The aim is to find the biaxial strain in the (110) plane at which CsTlF3 (Fm-3m) has a band gap of 2.200 eV, within 0.004 eV. Each run is an AM05 calculation in VASP. The structures used here come from an earlier relaxation with PBE. Calculations are limited to -1.6, -0.8, 0, +0.8 and +1.6 %.

Run 1, at −1.6 %: 2.074 eV.

Because the first run sat at the edge of the range and its value was too low, the search can only move in one direction. 0 % is next and yields 2.199 eV.

That meets the target of 2.200 eV. Search complete.